## A screen of films that contain fluorine by electron affinity

Out of 13 films that contain fluorine, which one has an electron affinity of 2.346 eV (within 0.080 eV)? To find out, we calculated the electron affinity for the candidates one after the other, using PBEsol in Quantum ESPRESSO.

The table below lists the mean nearest-neighbour distance of each candidate, taken from earlier calculations.

```json
[
  {"candidate": "BaIF(100)", "crystal structure": "P4/nmm", "film": "9.2 Å", "mean nearest-neighbour distance (Å)": 2.87},
  {"candidate": "Cs2IF(100)", "crystal structure": "P4/mbm", "film": "13.1 Å", "mean nearest-neighbour distance (Å)": 3.04},
  {"candidate": "SrF2(111)", "crystal structure": "fluorite", "film": "6.6 Å", "mean nearest-neighbour distance (Å)": 2.46},
  {"candidate": "KF(110)", "crystal structure": "rock salt", "film": "11.3 Å", "mean nearest-neighbour distance (Å)": 2.57},
  {"candidate": "KCaCO3F(11-20)", "crystal structure": "P-6m2", "film": "7.6 Å", "mean nearest-neighbour distance (Å)": 1.76},
  {"candidate": "SnPbF4(001)", "crystal structure": "–", "film": "8 Å, Sn at the surface", "mean nearest-neighbour distance (Å)": 2.28},
  {"candidate": "SrCdF4(11-20)", "crystal structure": "R-3m", "film": "4.0 Å", "mean nearest-neighbour distance (Å)": 2.27},
  {"candidate": "CaPbF4(010)", "crystal structure": "P2_1/m", "film": "3.8 Å", "mean nearest-neighbour distance (Å)": 2.26},
  {"candidate": "CsKF2(110)", "crystal structure": "P4/mmm", "film": "5.7 Å", "mean nearest-neighbour distance (Å)": 2.67},
  {"candidate": "PdF4(100)", "crystal structure": "I4_1md", "film": "6.6 Å", "mean nearest-neighbour distance (Å)": 1.90},
  {"candidate": "BaZnF4(110)", "crystal structure": "Cmc2_1", "film": "12.1 Å", "mean nearest-neighbour distance (Å)": 2.09},
  {"candidate": "MgZnNF(11-20)", "crystal structure": "P-6m2", "film": "3.5 Å", "mean nearest-neighbour distance (Å)": 1.91},
  {"candidate": "NaMgF3(001)", "crystal structure": "Pnma", "film": "10.7 Å", "mean nearest-neighbour distance (Å)": 2.02}
]
```

Earlier results for films that contain fluorine show that those with a larger mean nearest-neighbour distance mostly have a smaller electron affinity. We used this to guide which candidate to try.

For SrCdF4(11-20), our first candidate, we get an electron affinity of 2.723 eV. This is higher than we want, so we went to SnPbF4(001), whose mean nearest-neighbour distance of 2.28 Å is larger. We get 2.576 eV. Since this is too high, the next candidate should have a larger mean nearest-neighbour distance. We chose KF(110) (2.57 Å) and got 0.821 eV. The value is below the target, so we picked SrF2(111), which has a smaller mean nearest-neighbour distance (2.46 Å). Its result is 1.301 eV. We made four runs in total and did not find the crystal we were after. From what we have seen so far, and following the rule that guided the search, its mean nearest-neighbour distance should be somewhere between 2.28 Å and 2.46 Å. Unfortunately, no candidate we have not tried yet lies between those two values. The best we managed was 2.576 eV, for SnPbF4(001).